### A target volume per atom among crystals that contain niobium

The task is to find which of 15 crystals that contain niobium has a volume per atom of 16.80 Å³, within 0.20 Å³. The volume per atom is calculated with LAK in VASP 6.6.1, one candidate at a time.

Before any calculation, we have the mean atomic mass of each candidate, as listed below.

| candidate | structure | mean atomic mass (u) |
|---|---|---|
| NbCoIrRu | Pmmm | 111.3 |
| Ti4NbRuC3N3 | Pm | 38.6 |
| NaSrHfNbO6 | F-43m | 47.8 |
| Zr2Ti2NbN5 | Immm | 44.1 |
| TiNbMo2 | F-43m | 83.2 |
| Sr2LaNbO6 | P4/mmm | 50.3 |
| Li2TaNbO6 | Fm-3m | 38.4 |
| Na2TaNbO6 | Pmm2 | 41.6 |
| Nb2N | P-31m | 66.6 |
| TaNbN2 | P-6m2 | 75.5 |
| NbPd3 | I4/mmm | 103.0 |
| NbIr6W | P-6m2 | 178.8 |
| KSrZrNbO6 | F-43m | 40.7 |
| NbNiSi | half-Heusler | 59.9 |
| NbWMo2 | F-43m | 117.2 |

Within crystals that contain niobium, earlier results show a higher mean atomic mass mostly paired with a larger volume per atom, and this is what guides the choice here. For Li2TaNbO6, the first candidate, the calculation gives a volume per atom of 12.37 Å³. To bring the value up, we move to a higher mean atomic mass and take NbWMo2, at 117.2 u. The calculation gives 16.88 Å³. The search ends with NbWMo2, whose value of 16.88 Å³ is close enough to 16.80 Å³. It took two runs.